Calculations with PBEsol in Quantum ESPRESSO were used to determine the shear strain between [001] and [100] at which AlBN2 (P-4m2) attains a mean nearest-neighbour distance of 1.6950 Å, within 0.0008 Å. Within this study, runs can be made at 0, +1.5, +3 and +4.5 % and at no other setting.

Starting from 0 %, we obtain 1.7118 Å. +1.5 % was tried next, because the first run, made at the end of the range of settings, gave a value that was too high and left candidates on one side only. It gave 1.7070 Å. At +4.5 %, the setting closest to the linear estimate of +5.3 %, the result is 1.6954 Å. No further settings were tried, as this value falls within the tolerance. The search thus required three runs.

For completeness, the table below gives every run described above in chronological order.

| strain (%) | mean nearest-neighbour distance (Å) |
|---|---|
| 0 | 1.7118 |
| 1.5 | 1.7070 |
| 4.5 | 1.6954 |